## Selecting among crystals that contain silver by density

The question is which of 12 crystals that contain silver has a density of 6.702 g/cm³, within 0.200 g/cm³. The density is calculated with MACE-MPA-0 in MACE 0.3.16, for one candidate at a time.

The candidates and their known values of mean atomic mass are shown below.

| candidate | structure | mean atomic mass (u) |
|---|---|---|
| CuAg4AuSn4 | Pm | 116.68 |
| AgSn3 | P-6m2 | 116.00 |
| Al6Ag | C2/m | 38.54 |
| Ag3AsO4 | P-43n | 57.82 |
| CrAgO2 | R-3m | 47.97 |
| In3CuAg2Au9 | P3m1 | 159.77 |
| InAg7O4 | P2/m | 77.83 |
| AlAg | Pmmn | 67.43 |
| NbAg7 | Im-3m | 106.00 |
| Cr4InAgSe8 | F-43m | 75.89 |
| Al2Ni2Cu3Ag3 | Pm | 68.56 |
| Al8Cu2AgPt | C222 | 53.82 |

Earlier results for crystals that contain silver show that those with a higher mean atomic mass mostly have a higher density. This guides the choice. The search begins with Al8Cu2AgPt, which gives 5.585 g/cm³. Since this is too low, Al2Ni2Cu3Ag3 is chosen next. Its mean atomic mass, 68.56 u, is higher. It gives 7.983 g/cm³. By a linear estimate, the target needs a mean atomic mass of about 60.69 u. Among the remaining crystals, Ag3AsO4 is closest (57.82 u). It gives 6.274 g/cm³. On a straight line through the last two points, the target lies at a mean atomic mass of about 60.51 u. AlAg, with 67.43 u, is nearest among those left. Its result is 6.684 g/cm³. The value is close enough to 6.702 g/cm³. This crystal is therefore the answer.